We want to find the strain along [100] under uniaxial stress at which the mean nearest-neighbour distance of NbAlRu2 (P4/mmm) comes to 2.6721 Å, to within 0.0008 Å, and use MACE-MPA-0 calculations in MACE for this purpose. It is worth keeping in mind that the runs are limited to a fixed set of settings, namely -1.2, 0, +1.2 and +2.4 %.

The first run, at +2.4 %, gives 2.6875 Å.

Our current result is too high. We know from physics that stretching a crystal usually moves its atoms apart. This points to 0 % as the next setting, and the calculation gives 2.6775 Å.

Drawing a straight line through the last two results, we expect the target near -1.3 %. We run the closest available setting, -1.2 %, and obtain 2.6725 Å.

Since this lies within the tolerance, no further runs are needed. In total the search took three runs.